### Adjusting share of P replaced by S to set the lattice parameter c of CaCd2P2 (P-3m1)

For CaCd2P2 (P-3m1), the share of P replaced by S giving a lattice parameter c of 6.932 Å, within 0.009 Å, was sought. The runs used PBEsol in VASP. Runs were available for 0, 8.33, 16.67 and 25 %, and only for these.

At 25 %, the starting point, the result was 6.750 Å. With the first run at the end of the range and its value too low, only one direction was left to search. The run at 16.67 % followed and returned 6.809 Å.

The step had been in the right direction but too short. The next run, at 8.33 %, went further and gave 6.880 Å. A linear estimate from the last two runs put the target at about 2.2 %. The run was made at 0 %, the closest setting available, and gave 6.930 Å. The result lay within the tolerance of the target, so no further runs were made.